This search looks for the thickness of a film with (110) faces that gives HfSiO4 (I4_1/amd) a band gap of 4.533 eV, allowing 0.030 eV. All runs are done in CP2K with PBE. The available settings are restricted to 4.7, 7, 9.4 and 11.7 Å.

A first calculation at 9.4 Å gives 4.441 eV. The result falls short of the target, and one run gives no direction. The second run, at 7 Å, yields 4.242 eV.

Since the result moved away from the target, the search turns to 11.7 Å. It gives 4.533 eV. This is within the tolerance of the target, and the search stops after three runs.